Screening of films that contain chlorine for a set electron affinity

Among 11 films that contain chlorine, a crystal with an electron affinity of 3.29 eV, within 0.10 eV, is sought. Each electron affinity comes from an LDA calculation in VASP, done one candidate after another.

Values of the band gap from earlier calculations are collected below for all candidates.

| candidate | crystal structure | film | band gap (eV) |
|---|---|---|---|
| YClO(101) | P4/nmm | 9.9 Å | 4.210 |
| LaCl3(0001) | P6_3/m | 10.8 Å | 3.862 |
| Zn3Hg3Cl2F10(100) | – | 10 Å, Cl at the surface | 0.442 |
| CsRb2Cl3(110) | – | 8 Å, Rb at the surface | 4.153 |
| InAuCl2(001) | – | 9 Å, Au at the surface | 2.474 |
| InCl(001) | – | 9 Å, In at the surface | 1.541 |
| CsCl(110) | CsCl type | 14.0 Å | 4.559 |
| Si3Cl(0001) | – | 10 Å, H-capped, Cl at the surface | 0.581 |
| TiBrCl(101) | P4/nmm | 10.8 Å | 0.264 |
| Li5Br2Cl3(11-20) | R-3m | 7.2 Å | 4.598 |
| Li2LuCl5(100) | I4/m | 4.0 Å | 1.857 |

The choice is guided by earlier results for films that contain chlorine: those with a larger band gap mostly have a smaller electron affinity.

For the first candidate, CsRb2Cl3(110), the result is 1.68 eV. InAuCl2(001) follows, as its band gap of 2.474 eV is smaller and the last result was too low. The result is 4.08 eV. Too high. Next comes LaCl3(0001), whose band gap is larger at 3.862 eV, and it gives 3.12 eV. After three runs, no crystal matching the target of 3.29 eV was found. The results and the search rule place the required band gap between 2.474 eV and 3.862 eV. No remaining candidate lies in this interval. Closest so far: LaCl3(0001), with 3.12 eV.